Which share of S replaced by Te gives Cd6SeS5 (Cm) the wanted Poisson's ratio

This entry tracks a search over share of S replaced by Te for Cd6SeS5 (Cm). The target is a Poisson's ratio of 0.274 within 0.003, and each run uses Stillinger-Weber in LAMMPS 22 Jul 2025. Runs can be done at 0, 20, 60, 80 and 100 % only.

Starting point 20 % yields 0.247. The value lies below the target. Since one run cannot tell which direction helps, a second is made at 60 %, with 0.273. That is within tolerance, so the search stops here.